The task is to find the strain along [001] under uniaxial stress at which Ba2ZrTiO6 (Pmm2) has an effective electron mass of 0.680 mₑ. A result within 0.001 mₑ counts. We use WC in SIESTA 5.4.2. The crystal structures were relaxed beforehand, with r2SCAN. We can only run the calculation at a fixed set of settings. These are -0.75, 0, +0.75 and +1.5 %.

Our starting point is +1.5 %. There the value is 0.677 mₑ.

The first run sat at the edge of the available settings. Its result was too low, so every remaining candidate lies on one side. We try +0.75 % and get 0.679 mₑ.

That is within the tolerance, so the search ends.